Te6H2C7 (P-1): finding the biaxial strain in the (100) plane that gives the wanted minimum direct gap

The minimum direct gap of Te6H2C7 (P-1) should come to 0.539 eV (tolerance 0.007 eV). The biaxial strain in the (100) plane is varied, and each setting is calculated with r2SCAN+D3(BJ) in the unnamed plane-wave code. The available settings are -1, -0.5, 0, +0.5 and +1 %, and no others can be run.

At 0 % the result is 0.580 eV.
The value is above the target. To learn the direction, -1 % is tried next and gives 0.499 eV.
On a linear estimate the target lies at about -0.51 %. The closest setting that can be run is -0.5 %: 0.536 eV.
This meets the target of 0.539 eV. Search ends.